Matching a target volume per atom within crystals that contain oxygen

Using LAK in VASP, we calculate the volume per atom of 15 crystals that contain oxygen one by one until one comes within 0.20 Å³ of 11.64 Å³.

Known mean atomic mass of the candidates:

| candidate | mean atomic mass (u) |
|---|---|
| MgTi2O5 (Cmcm) | 25.00 |
| NaTaO3 (Fd-3m) | 50.39 |
| Si3SnO8 (C2/m) | 27.58 |
| SrTiGa2O6 (R32) | 37.09 |
| CoNiO2 (R-3m) | 37.41 |
| V2WO8 (Cmm2) | 37.61 |
| SnO2 (P3_221) | 50.24 |
| TiSnPb2O6 (Pmm2) | 67.70 |
| Lu2NbAlO7 (Cm) | 52.89 |
| BaSrZr2O6 (P4/mmm) | 50.34 |
| MoO2 (rutile) | 42.65 |
| NbPO5 (P4/nmm) | 29.12 |
| SrHf2PbO6 (P-6m2) | 74.78 |
| BaHf2SnO6 (P4/mmm) | 70.90 |
| HfPbO3 (R3m) | 86.74 |

Earlier results for crystals that contain oxygen show that those with a higher mean atomic mass mostly have a larger volume per atom. We use that to pick the next candidate. We start with SnO2, which gives 17.05 Å³. That is too high, so we pick a crystal with a lower mean atomic mass next: MgTi2O5, whose mean atomic mass is 25.00 u. It gives 11.59 Å³. So this crystal matches within the tolerance, and the search stops here.